This search concerns Ti3InN (Pm-3m): which share of Ti replaced by Co brings its mean nearest-neighbour distance to 2.1105 Å, within 0.0100 Å? Each run is a calculation with PBEsol in VASP. The runs are restricted to the settings 0, 16.7, 66.7, 83.3 and 100 %. Intermediate values cannot be computed.

The search begins at 0 %, with a result of 2.2473 Å.

The first value, obtained at the extreme setting, exceeds the target. Only one side is left open, and the next run, with 66.7 %, gives 2.1173 Å.

Since this is within the tolerance, the search is closed, having taken two runs in total.